Band gap of ZrHf2S6 (single layer) as a function of biaxial strain in its plane

We determine, with GLLB-SC calculations in GPAW, the biaxial strain in its plane that brings the band gap of ZrHf2S6 (single layer) to 2.548 eV within 0.020 eV. Structural relaxation was done separately, with PBEsol, before these calculations. The available settings are limited to -0.75, 0, +0.75 and +1.5 %.

The first run, at −0.75 %, gives 2.117 eV. The first run sat at the limit of the available settings and fell short of the target. The next run, with +0.75 %, gives 2.408 eV. A straight line through the two latest runs meets the target at roughly +1.47 %. The next run is therefore at +1.5 %, the nearest available setting, giving 2.543 eV. The target value 2.548 eV is reached within the tolerance, which ends the search.